The density of states near the Fermi level of films that contain tantalum and the closest match to a target

Among 11 films that contain tantalum, which one reaches a density of states near the Fermi level of 0.74 states/eV per atom within 0.02 states/eV per atom? r2SCAN calculations in the unnamed plane-wave code test one candidate at a time.

The mean nearest-neighbour distance of each candidate is known from earlier calculations and is listed below.

| candidate | crystal structure | film | mean nearest-neighbour distance (Å) |
|---|---|---|---|
| Ta3CN2(010) | Cm | 7.4 Å | 2.1256 |
| Ta2WCN2(010) | Amm2 | 13.2 Å | 2.1684 |
| ZrTaC2(010) | C2/m | 6.4 Å | 2.1298 |
| Zr2TaGe2(100) | P4/mbm | 10.4 Å | 2.6787 |
| TaC(110) | – | 8 Å, Ta at the surface | 2.0351 |
| Ti4Ta(10-10) | – | 13 Å, Ta at the surface | 2.7094 |
| TaW2Si6(100) | C2/m | 11.9 Å | 2.5623 |
| TaV2MoC4(010) | C2/m | 6.0 Å | 1.9853 |
| TaNb4Ru5(100) | C2/m | 19.9 Å | 2.6100 |
| TaW6(010) | Fmmm | 6.7 Å | 2.7047 |
| Ta2C(10-10) | CdI2 type | 8.0 Å | 2.1433 |

Earlier results for films that contain tantalum show that those with a larger mean nearest-neighbour distance mostly have a higher density of states near the Fermi level. This guides the choice among the candidates. First comes Ti4Ta(10-10). Its density of states near the Fermi level is 1.27 states/eV per atom. The result is too high. A crystal with a smaller mean nearest-neighbour distance follows, ZrTaC2(010) at 2.1298 Å, and gives 0.51 states/eV per atom. This is too low, so the next candidate has a larger mean nearest-neighbour distance: TaW2Si6(100), at 2.5623 Å. It gives 0.45 states/eV per atom. The result for TaW2Si6(100) moved away from the target, against the rule of thumb, so the mean nearest-neighbour distance is not all that counts. To raise the result, a crystal with a larger mean nearest-neighbour distance is taken: TaW6(010) (2.7047 Å). Its result is 0.83 states/eV per atom. A linear estimate from the last two results points to a mean nearest-neighbour distance of about 2.6710 Å. The closest remaining candidate is Zr2TaGe2(100), at 2.6787 Å, which gives 0.75 states/eV per atom. This crystal meets the target of 0.74 states/eV per atom within the tolerance and is the one that was looked for.